Searching crystals that contain indium for a given bulk modulus

I look among 11 crystals that contain indium for one with a bulk modulus of 49.3 GPa, within 4.0 GPa. Each candidate is calculated separately with LDA in CP2K 2026.2.

From earlier calculations I already know the mean nearest-neighbour distance of every candidate:

| candidate | structure | mean nearest-neighbour distance (Å) |
|---|---|---|
| AlGaInSb3 | P3m1 | 2.66 |
| Al2InAs2P | I-4m2 | 2.44 |
| AlGaIn2As2P2 | Fmm2 | 2.43 |
| GaIn2As2P | Cm | 2.44 |
| InCuSe2 | P-4m2 | 2.44 |
| AlInAsP | P3m1 | 2.42 |
| Sc2AlInN4 | P2/m | 2.16 |
| AlGaIn2Sb4 | Pmm2 | 2.68 |
| InTe | C2/m | 2.84 |
| Ga3InTe4 | P3m1 | 2.60 |
| InTlN2 | Cm | 2.17 |

I choose the candidates using a trend from earlier results: among crystals that contain indium, the bulk modulus is mostly lower where the mean nearest-neighbour distance is larger.

Starting with Sc2AlInN4, I find 224.4 GPa. The result is above the target. I therefore choose InTe, with a larger mean nearest-neighbour distance of 2.84 Å, and get 29.8 GPa. I need a higher value, so I go to a crystal with a smaller mean nearest-neighbour distance. For AlGaIn2Sb4, with 2.68 Å, I get 50.9 GPa. This is the crystal I was looking for, so the search ends after three runs.